Here is how I searched 11 films that contain tellurium for an electron affinity of 3.822 eV, within 0.030 eV. The runs used WC in SIESTA 5.4.2, one candidate at a time. The structures were relaxed first, with PBEsol. These calculations used them as they were. The table lists the band gap of every candidate. These values come from earlier calculations.

| candidate | crystal structure | film | band gap (eV) |
|---|---|---|---|
| ZnCd2Te2Se(11-20) | P3m1 | 4.4 Å | 2.304 |
| ZnCdHgTe3(010) | Imm2 | 9.0 Å | 1.385 |
| Cd3Te2Se(100) | Imm2 | 4.5 Å | 2.253 |
| CdHgTeS(11-20) | P3m1 | 8.7 Å | 1.443 |
| MgCd4Te2Se3(11-20) | R3m | 8.8 Å | 1.684 |
| In2TeC(11-20) | R3m | 3.9 Å | 1.136 |
| Al2TeC(11-20) | R3m | 7.2 Å | 0.751 |
| ZnHg3Te2Se2(010) | Cm | 10.9 Å | 0.868 |
| GeSn2Te2Se(11-20) | P3m1 | 8.5 Å | 0.603 |
| CaTe(001) | rock salt | 9.4 Å | 1.890 |
| SnPb4TeSe4(11-20) | R3m | 6.5 Å | 0.450 |

The choice follows a trend seen for films that contain tellurium: where the band gap is larger, the electron affinity is mostly smaller.

I started with SnPb4TeSe4(11-20), which gave 4.019 eV.

That is too high, so I picked a crystal with a larger band gap: Al2TeC(11-20), at 0.751 eV. It gave 3.823 eV.

That matches 3.822 eV within the tolerance. This is the one. It took two runs.